Screening crystals of space group R3c for a target maximum atomic spin moment

Which of 10 crystals of space group R3c has a maximum atomic spin moment of 1.011 μB, to within 0.100 μB? To answer this, candidates are calculated one after another with PBEsol in the unnamed plane-wave code.

The mean nearest-neighbour distance of each candidate is known from earlier calculations and is listed below.

| candidate | mean nearest-neighbour distance (Å) |
|---|---|
| TiAlO3 | 1.90 |
| MnSnO3 | 2.06 |
| TiVO3 | 1.97 |
| VMnO3 | 1.91 |
| GdGaO3 | 2.01 |
| VFeO3 | 1.90 |
| TiCrO3 | 1.96 |
| CrBiO3 | 2.05 |
| TiGaO3 | 1.94 |
| ScCrO3 | 1.97 |

In earlier results for crystals of space group R3c, the crystals with a larger mean nearest-neighbour distance mostly also have a larger maximum atomic spin moment. The search makes use of this.

1. The first calculation, for MnSnO3, gives 3.894 μB.
2. The value is above the target. A smaller mean nearest-neighbour distance is therefore sought, and TiVO3 (1.97 Å) is calculated next, giving 1.019 μB.

The search among the crystals is therefore complete, with this crystal meeting the target of 1.011 μB.